Which of 10 crystals that contain tantalum has a density of states near the Fermi level of 1.58 states/eV per atom, to within 0.05 states/eV per atom? Calculations with LDA in Elk 10.4.9, one candidate at a time, answer this. The geometries used here come from an earlier relaxation with PBE. The table below gives the mean atomic mass of each candidate, which is already known.

| candidate | structure | mean atomic mass (u) |
|---|---|---|
| TaNbC2 | P-3m1 | 74.47 |
| LuTaS2 | R-3m | 105.01 |
| TaNbN2 | P4/mmm | 75.47 |
| ScTa | P4/mmm | 112.95 |
| TiTa2NbC4 | P2/m | 68.84 |
| TaWSi2Ge2 | P4mm | 94.37 |
| TaRu | CsCl type | 141.01 |
| HfTaC2 | P-3m1 | 95.87 |
| Ta2W3N5 | P-6m2 | 98.35 |
| ZrTa | P4/mmm | 136.09 |

Earlier results for crystals that contain tantalum show that those with a higher mean atomic mass mostly have a higher density of states near the Fermi level, which guides the choice.

Starting with Ta2W3N5, the result is 0.35 states/eV per atom. The result is too low. Choosing a higher mean atomic mass, we take TaRu, whose mean atomic mass is 141.01 u, and get 1.56 states/eV per atom. That makes this the crystal we were after, and the search is complete.